Which value of the biaxial strain in its plane gives SnS (single layer) the wanted band gap

We sought the biaxial strain in its plane at which the band gap of SnS (single layer) reaches 1.670 eV, within 0.006 eV. The band gap was calculated with HSE03 in VASP 6.6.1. The structures used here had been relaxed with PBEsol. Only -0.75, 0, +0.75 and +1.5 % are available as settings for the runs.

At 0 %, the result is 1.744 eV. This is too high. To find the direction, we made a second run at +0.75 %, which gives 1.782 eV.

The value moved away from the target. The next run, at -0.75 % on the other side, gives 1.669 eV. This meets the target within the tolerance. The search required three runs.